### Selecting from crystals that contain gallium by effective hole mass

Question: which of 13 crystals that contain gallium has an effective hole mass of 1.367 mₑ, within 0.020 mₑ? The effective hole mass is calculated one candidate at a time with GLLB-SC in GPAW 26.7.0. All geometries come from a prior relaxation with PBEsol.

Known minimum direct gaps of the candidates, from earlier calculations:

| candidate | minimum direct gap (eV) |
|---|---|
| Ga3P2N (Cmc2_1) | 2.9 |
| Al3GaSb3As (Cm) | 1.1 |
| YScGaN3 (Imm2) | 3.2 |
| AlGa2P3 (P3m1) | 3.1 |
| Ga3As2P (Pmm2) | 1.6 |
| Ga3P2N (Cc) | 2.0 |
| Al2GaAs3 (P3m1) | 1.9 |
| ScGaO3 (P6_3/mmc) | 5.5 |
| GaBSbP (P3m1) | 1.3 |
| Ga2AsP (P-4m2) | 1.9 |
| AlGa2InP4 (P-4m2) | 2.4 |
| Al4Ga4AsP7 (P3m1) | 2.1 |
| Al2GaAs3 (Imm2) | 2.6 |

In earlier results for crystals that contain gallium, minimum direct gap and effective hole mass mostly rise together: a larger minimum direct gap goes with a larger effective hole mass. The next candidate is chosen on that basis.

The search starts at Ga3As2P, which gives an effective hole mass of 0.161 mₑ. Too low, so a crystal with a larger minimum direct gap is next: ScGaO3 (minimum direct gap 5.5 eV). It gives 1.355 mₑ. That is within the tolerance around the target of 1.367 mₑ, so this crystal is the answer. The search took two runs.